**Finding the strain along [001] under uniaxial stress at which KTaO3 (cubic perovskite) reaches the wanted volume per atom**

This report tracks a search for the strain along [001] under uniaxial stress that brings the volume per atom of KTaO3 (cubic perovskite) to 12.396 Å³ within 0.020 Å³, using PBEsol in CP2K. Runs are possible only at -4.5, -3, -1.5 and 0 %.

The first result, at 0 %, is 12.537 Å³. So far the result is too high, and stretching a crystal usually gives it more volume. The search therefore moves to −1.5 %, giving 12.405 Å³. That lies within tolerance of the target of 12.396 Å³. The search ends after two runs.